Target for this search: a Debye temperature of 129 K, within 20 K, among 14 crystals that contain lanthanum. The candidates are calculated one by one with r2SCAN in the unnamed plane-wave code.

For each candidate, the mean nearest-neighbour distance is available from earlier work and is summarised here.

| candidate | structure | mean nearest-neighbour distance (Å) |
|---|---|---|
| La3In | Cu3Au type | 3.59 |
| La3YN | Pm-3m | 2.84 |
| La2O3 | P-4m2 | 2.42 |
| La4Zr3HfO14 | R-3m | 2.16 |
| LaAlGe | I4_1md | 2.74 |
| LaClO | P4/nmm | 2.65 |
| LaN | rock salt | 2.65 |
| La4Pt4Bi3Sb | P-43m | 2.97 |
| LaNbSi2O8 | I-4m2 | 1.74 |
| KLaTi2O6 | Fm-3m | 2.11 |
| AcLa7 | Fm-3m | 3.77 |
| LaMg2 | cubic Laves | 3.29 |
| LaAg2 | P6/mmm | 2.96 |
| KLaZr2O6 | Fm-3m | 2.24 |

In earlier work on crystals that contain lanthanum, crystals with a larger mean nearest-neighbour distance have mostly shown a lower Debye temperature. The next candidate is chosen with this in mind.

1. The search began with La2O3. Its Debye temperature came out as 322 K.
2. The value lies above the target. The next calculation was for La4Pt4Bi3Sb, which has a larger mean nearest-neighbour distance (2.97 Å), and the result was 198 K.
3. The straight line through the two latest results met the target at a mean nearest-neighbour distance of about 3.28 Å, and LaMg2, at 3.29 Å, was the nearest candidate left. It gave 263 K.
4. The rule of thumb did not hold for LaMg2, whose result lies further from the target. The mean nearest-neighbour distance alone is not decisive, so the search proceeds. As the value is too high, the search moved to a larger mean nearest-neighbour distance, choosing AcLa7 (3.77 Å). The calculation gave 131 K.

The result matches the target of 129 K, so this is the crystal that was looked for. The search took four runs.